**A crystal among crystals of two elements with the target shear modulus**

Here is how I searched 12 crystals of two elements for a shear modulus of 42 GPa, to within 4 GPa. Each candidate was calculated separately with PW91 in GPAW. From earlier calculations, the volume per atom of each candidate is already known:

\begin{tabular}{lrr}
\hline
candidate & structure & volume per atom (Å³) \\
\hline
GaP & zinc blende & 21.2 \\
InN & wurtzite & 15.9 \\
GaSb & zinc blende & 29.8 \\
MgO & rock salt & 9.6 \\
PtMo3 & Cu3Au type & 15.6 \\
ZnO & zinc blende & 12.2 \\
Li3Pb & Fm-3m & 18.8 \\
InAs & zinc blende & 29.4 \\
GaN & wurtzite & 12.1 \\
AlN & wurtzite & 10.7 \\
HgO & zinc blende & 18.6 \\
HgO & wurtzite & 18.5 \\
\hline
\end{tabular}

Earlier results for crystals of two elements show that those with a larger volume per atom mostly have a lower shear modulus, so I used that to guide my choice. I started with HgO (wurtzite), whose shear modulus came out at 8 GPa. That was too low. I tried ZnO next, with a volume per atom of 12.2 Å³, which is smaller, and found 41 GPa. So this is the crystal I was looking for, and I stopped after two runs.